**Which crystal to pick among crystals that contain barium for a target band gap**

We looked for a crystal among 15 crystals that contain barium whose band gap is 2.94 eV, within 0.10 eV, calculating one candidate at a time using r2SCAN+rVV10 in VASP. The geometries used here come from an earlier relaxation with r2SCAN, not with the method that produced the tabulated values.

The mean atomic mass of every candidate is already known and is listed below.

```
candidate            mean atomic mass (u)
BaSr2Si6N2O12 (P-3)                 30.48
BaSrRu2O6 (P4/mmm)                  52.31
Ba2ZrTaO6 (P4/mmm)                  64.28
Ba2ScNbO6 (P4/mmm)                  50.85
BaRh2Sb2 (I4/mmm)                  117.33
Ba3MgNb2O9 (P-3m1)                  51.07
BaHfAl2O6 (P4/mmm)                  46.58
BaO2 (Pa-3)                         56.44
BaAg2S2 (I4/mmm)                    83.44
Ba2TaBiO6 (R-3)                     76.06
BaCdAsF (P4/nmm)                    85.92
BaSrPb2O6 (P4/mmm)                  73.53
BaRu2As2 (I4/mmm)                   97.86
Ba4Sb3 (I-43d)                     130.66
BaZrAl2O6 (P4/mmm)                  37.85
```

For crystals that contain barium, previous calculations suggest a simple rule: where the mean atomic mass is higher, the band gap is mostly smaller. The next candidate is picked accordingly.

The first candidate is BaAg2S2, whose band gap comes out at 1.33 eV. Too low, so we looked for a lower mean atomic mass. The choice is BaO2, whose mean atomic mass is 56.44 u, and the result is 2.97 eV. The search is finished: this is the crystal that was sought, found after two runs.